For SiC (R3m), we search for the strain along [1-100] under uniaxial stress that gives a transverse strain of 0.34 %, within 0.05 %. Each run uses non-SCC DFTB in DFTB+. The workflow accepts only -3, -1.5, +1.5 and +3 % as settings, so the answer has to come from this list.

We start at -1.5 % and get 0.21 %.
So far the result is too low. We know that a crystal that is stretched in one direction usually shrinks across it, so the next run uses -3 % and gives 0.45 %.
The search ends without a match. The neighbouring settings -3 % and -1.5 % bracket 0.34 %, yet both results miss the tolerance. -3 % comes closest at 0.45 %, and linear interpolation between the two puts the target at about -2.3 %.